# Crystals of 5 elements: selection by band gap

Calculations with LAK in VASP, made for one candidate at a time, are used to identify which of 12 crystals of 5 elements has a band gap of 2.96 eV, within 0.20 eV. Structural relaxation preceded the calculations and was carried out with r2SCAN.

The table below gives the mean atomic mass of each candidate, which is available in advance.

```json
[
  {"candidate": "Mg5ZnTeSe3S2", "structure": "Pm", "mean atomic mass (u)": 51},
  {"candidate": "Hf2TiSnC2O2", "structure": "Pm", "mean atomic mass (u)": 72},
  {"candidate": "TiFePbBiO6", "structure": "Imm2", "mean atomic mass (u)": 62},
  {"candidate": "BaSrZrTiO6", "structure": "Pmm2", "mean atomic mass (u)": 46},
  {"candidate": "CoNi5PdIrSi8", "structure": "Pm", "mean atomic mass (u)": 55},
  {"candidate": "ScInSiGeO7", "structure": "P1", "mean atomic mass (u)": 34},
  {"candidate": "SrHf2Si6PbO18", "structure": "P312", "mean atomic mass (u)": 40},
  {"candidate": "BaSrTiSnO6", "structure": "Pmmm", "mean atomic mass (u)": 49},
  {"candidate": "Sc2Al3InCd3O12", "structure": "Cm", "mean atomic mass (u)": 39},
  {"candidate": "Al8SiCS2N4", "structure": "Amm2", "mean atomic mass (u)": 24},
  {"candidate": "In6Sb2As2PN", "structure": "Cm", "mean atomic mass (u)": 94},
  {"candidate": "NaSrNbBiO6", "structure": "F-43m", "mean atomic mass (u)": 51}
]
```

Earlier results for crystals of 5 elements show that those with a higher mean atomic mass mostly have a smaller band gap, and this guides the choice.

As a starting point, SrHf2Si6PbO18 is calculated, giving a band gap of 4.56 eV. The value is above the target. Moving to a higher mean atomic mass, the search turns to CoNi5PdIrSi8 (55 u), which gives 0.00 eV. Joining the last two results by a straight line gives a mean atomic mass of roughly 45 u for the target. With a mean atomic mass of 46 u, BaSrZrTiO6 is the closest of those left, and its result is 2.93 eV. In total three runs were needed to find the crystal that was looked for.